This search looks for the pressure that gives TiNiGe (Pnma) a lattice parameter c of 7.047 Å, allowing 0.006 Å. All runs are done in VASP 6.6.1 with r2SCAN. For this search, runs are limited to 0, 3, 6 and 9 GPa.

Starting point: 6 GPa, with a result of 7.030 Å.
With the result too low, the search turns to the side indicated by physics: pressure usually shortens the lattice parameters. Accordingly, 3 GPa is run next and returns 7.062 Å.
Neither 3 GPa nor 6 GPa reaches the tolerance, although the target of 7.047 Å lies between their results and the two settings are neighbours. The search therefore ends without a match. Closest: 3 GPa, with 7.062 Å. By linear interpolation, the target would be reached at about 4.4 GPa.